This search fixes the biaxial strain in the (110) plane for which Cu2ZnSnSe4 (I-4) reaches a mean nearest-neighbour distance of 2.4535 Å, give or take 0.0010 Å. Calculations: r2SCAN, GPAW. We can run the calculations only at 0, +0.75, +1.5 and +2.25 %.

We begin with +1.5 %, which yields 2.4559 Å.

So far the value is too high, and stretching a crystal usually moves its atoms apart. This points to +0.75 % as the next setting. It gives 2.4498 Å.

Neither +0.75 % nor +1.5 % gives a result within the tolerance of the target value, although 2.4535 Å lies between them and the two settings are neighbours. +1.5 % is closer, at 2.4559 Å. Drawing a straight line between the two results, the target falls at about +1.20 %.